To find the strain along [110] under uniaxial stress that gives GaInAs2 (P-4m2) a volume per atom of 25.893 Å³ (within 0.020 Å³), we ran a series of PBE+D3(BJ) calculations in SIESTA 5.4.2. For this question, the choice is limited to -1.5, 0, +1.5 and +3 %, since those are the only settings at which runs are possible.

We start at 0 %. This gives 26.019 Å³. At this point the result is too high. It is known that stretching a crystal usually gives it more volume. Following that, the next run uses −1.5 %, and the value there is 25.891 Å³. This is acceptably close to the target of 25.893 Å³, so the search is complete. Exactly 25.893 Å³ corresponds, by interpolation between the runs, to about −1.48 %.